Aim: find which of 13 crystals that contain potassium reaches an effective electron mass of 3.453 mₑ, give or take 0.020 mₑ. Method PBEsol, program SIESTA 5.4.2, one crystal at a time. From earlier calculations I already have the minimum direct gap of each candidate:

```
candidate           minimum direct gap (eV)
KBr (CsCl type)                         4.3
K2IBrO6 (Cm)                            1.6
K4AgAuSbP (Cm)                          1.1
KInF4 (I-4m2)                           3.8
K2CdPbCl6 (P4/mmm)                      2.3
K2HfF6 (C2/c)                           6.6
K2Ca2SbAs (P4mm)                        1.5
K2Na3Cl5 (I4/mmm)                       4.9
K2Cu2TeSe (P4mm)                        0.6
KLi4Ag3S4 (P-43m)                       1.0
K2TaNbO6 (R3m)                          1.9
KNaI2O8 (R-3m)                          2.4
KNbO3 (R3m)                             2.8
```

Earlier results for crystals that contain potassium show that those with a larger minimum direct gap mostly have a larger effective electron mass. I use this to choose the next candidate.

The first crystal I calculate is KInF4, with an effective electron mass of 0.714 mₑ. Since the value is too low, I pick K2Na3Cl5, whose minimum direct gap is larger at 4.9 eV. Result: 0.422 mₑ. K2Na3Cl5 does not follow the guide: its result is further off. So minimum direct gap is not the only thing that matters, and I continue. Since the value is too low, I pick K2HfF6, whose minimum direct gap is larger at 6.6 eV. Result: 3.443 mₑ. That is the one. I stop here.